The question is which of 10 crystals that contain zirconium has a formation energy of −3.297 eV/atom. A tolerance of 0.090 eV/atom is allowed. Each candidate is calculated one at a time with SevenNet-0 in SevenNet. The mean atomic mass is known for all candidates. The table gives it.

| candidate | mean atomic mass (u) |
|---|---|
| ZrHf2TaO8 (Pmm2) | 63 |
| ZrRuPb2O6 (R3m) | 70 |
| ZrPtRuSi2 (I-4m2) | 89 |
| ZrHfCrN3 (I4mm) | 61 |
| ZrGeO4 (P-4m2) | 38 |
| ZrHfTi2O8 (Cm) | 41 |
| ZrNi (Cmcm) | 75 |
| ZrHfC2 (P4/mmm) | 73 |
| ZrHf3WMoN6 (R3) | 83 |
| ZrHfTi2O8 (P-1) | 41 |

The choice rests on earlier results for crystals that contain zirconium. There, a higher mean atomic mass mostly comes with a higher formation energy.

1. The first calculation is for ZrRuPb2O6. It yields −1.699 eV/atom.
2. This is too high. So a crystal with a lower mean atomic mass comes next. That is ZrHfTi2O8 (Cm), with a mean atomic mass of 41 u. It gives −3.248 eV/atom.

This crystal fits. The search is complete after two runs.